Question: which biaxial strain in the (010) plane brings the density of Ge2SnSe3 (C2/m) to 5.624 g/cm³, within 0.008 g/cm³? Method: MACE-MPA-0 in MACE 0.3.16. Calculations can be run at 0, +0.75, +1.5 and +2.25 % and at no other settings.

The search starts at 0 %. The result there is 5.724 g/cm³. So far the result is too high. Since stretching a crystal usually lowers its density, the search moves to +1.5 %. The value there is 5.625 g/cm³. The search ends here, after two runs. The result is within the tolerance.